Finding the right strain along [100] under uniaxial stress for a target volume per atom of MnCdS2 (Cm)

For MnCdS2 (Cm), which strain along [100] under uniaxial stress brings the volume per atom to 23.675 Å³, give or take 0.010 Å³? We find out by running PBE in VASP. Calculations can be done at -1.2, 0, +1.2 and +2.4 % and at no other settings.

We start at -1.2 % and get 23.486 Å³.

We are too low at the moment. Recall that stretching a crystal usually gives it more volume. Following that, we try +1.2 % next, which gives 23.672 Å³.

That is within the tolerance, so the search ends here after two runs.